It is to be found which of 9 crystals that contain antimony reaches an elastic constant C13 of 25.71 GPa to within 0.80 GPa. For this, PBE calculations in VASP are run on one candidate at a time.

Earlier calculations provide the mean nearest-neighbour distance of every candidate, as shown below.

| candidate | structure | mean nearest-neighbour distance (Å) |
|---|---|---|
| Ga2InSb3 | P6_3mc | 2.73 |
| Ga3SbAs2 | P3m1 | 2.52 |
| LiBeSb | P6_3/mmc | 2.62 |
| Al3SbPN | P3m1 | 2.19 |
| CaIn2SbP | P6_3mc | 2.83 |
| Al4Sb3As | P-4m2 | 2.63 |
| Al2SbP | P3m1 | 2.47 |
| GaAlSb2 | R3m | 2.69 |
| Ga2SbP | P-4m2 | 2.50 |

The selection is guided by a trend seen in earlier results for crystals that contain antimony: where the mean nearest-neighbour distance is larger, the elastic constant C13 is mostly lower.

A first calculation was made for Al4Sb3As, giving 38.62 GPa.

The last result lies above the target, which points to a crystal with a larger mean nearest-neighbour distance. CaIn2SbP, at 2.83 Å, produces 26.02 GPa.

The result matches the target, 25.71 GPa, and this crystal is accepted. The search is completed after two runs.